Looking among 10 crystals of space group R3m for a minimum direct gap of 0.5 eV within 0.1 eV. Minimum direct gap is calculated for one candidate at a time, with r2SCAN+rVV10 in VASP 6.6.1. Relaxation of the structures was done earlier, with r2SCAN+D3(BJ).

The candidates, with mean atomic mass as already known:

```
candidate,mean atomic mass (u)
GaSe,74.35
GaS,50.89
ZnHgSe2,105.98
MoS2,53.36
BiSbTeSe2,123.26
GaTe,98.66
Bi3SbTe6,151.43
BiAsTeSe2,113.89
WS2,82.65
GaBiTeSe2,112.85
```

Earlier results for crystals of space group R3m show that those with a higher mean atomic mass mostly have a smaller minimum direct gap. This guides the choice.

BiAsTeSe2 first: 0.7 eV. This is too high, so a crystal with a higher mean atomic mass is taken next: BiSbTeSe2, whose mean atomic mass is 123.26 u. It gives 0.8 eV. Against the rule of thumb, BiSbTeSe2 lies further from the target. Mean atomic mass is not the whole story. Continuing. To bring the result down, Bi3SbTe6 was tried, having a higher mean atomic mass of 151.43 u. It gives 0.5 eV. This crystal lies within tolerance of the target, and the search is complete.